Matching a wanted density within crystals of space group P4/mmm

Among 8 crystals of space group P4/mmm, we are looking for a density of 9.2 g/cm³, within 0.2 g/cm³, calculating one candidate after another with MACE-MPA-0 in MACE 0.3.16. Here is the mean atomic mass of each candidate, which we already know:

| candidate | mean atomic mass (u) |
|---|---|
| Hf2ZnSi | 112.61 |
| TiCdTeO2 | 63.98 |
| La2ZnSnO6 | 55.79 |
| AlCu2Mo | 62.51 |
| CoNiPd2 | 82.62 |
| CaGeSn2O6 | 44.61 |
| In3IO4 | 66.92 |
| GeSb | 97.19 |

In earlier results for crystals of space group P4/mmm, those with a higher mean atomic mass have tended to show a higher density, and we use that to choose the next candidate.

1. Our first calculation, for CaGeSn2O6, gives 5.5 g/cm³.
2. The result is below the target, so the next pick has a higher mean atomic mass. That is CoNiPd2, with 82.62 u, and it gives 10.2 g/cm³.
3. A straight line through the last two results puts the target at a mean atomic mass of about 74.53 u. Of the candidates left, In3IO4 comes closest, with 66.92 u, and it gives 6.6 g/cm³.

We are stopping the search at this point. Based on what we have computed and on the rule we followed, the wanted mean atomic mass lies somewhere between 66.92 u and 82.62 u. None of the candidates still untried sits in that interval. For the record, CoNiPd2's value of 10.2 g/cm³ was the closest we got.